Calculations with HSE06@PBE in GPAW serve to find the biaxial strain in the (001) plane that brings the band gap of GaInP2 (I-42d) to 2.056 eV, to within 0.020 eV. Before these calculations, the geometries were relaxed with PBEsol. Calculations are available only at -3, -1.5, 0, +1.5 and +3 %, so the answer must be chosen from these settings.

In the first run, at 0 %, the value obtained is 1.949 eV.

The value is below the target. As a single point gives no direction, the next run is at −1.5 %, which yields 2.018 eV.

From a linear estimate based on the last two runs, the target should lie near −2.3 %. The run at −3 %, the nearest available setting, gives 2.062 eV.

At −3 %, the result of 2.062 eV is close enough to 2.056 eV. In total the search took three runs.

The table below lists all runs described above, in the order in which they were performed.

```
strain (%),band gap (eV)
0,1.949
-1.5,2.018
-3,2.062
```